Ca2Mn2N (P4/mmm), density. Want 3.593 g/cm³, within 0.006 g/cm³. Will scan biaxial strain in the (001) plane. PBE calculations in Quantum ESPRESSO. The available settings are -1, -0.5, 0, +0.5 and +1 %. Nothing in between can be run.

Started at 0 %. Result: 3.536 g/cm³. Value too low at this point. Stretching a crystal usually lowers its density, so we try -0.5 % next. The run gives 3.564 g/cm³. By a straight line through the last two points, the target lies at about -1.02 %. The run at -1 %, the closest setting available, gives 3.594 g/cm³. Close enough to 3.593 g/cm³. Search done after three runs.

The runs above, listed in order:

\begin{tabular}{lr}
\hline
strain (\%) & density (g/cm³) \\
\hline
0 & 3.536 \\
-0.5 & 3.564 \\
-1 & 3.594 \\
\hline
\end{tabular}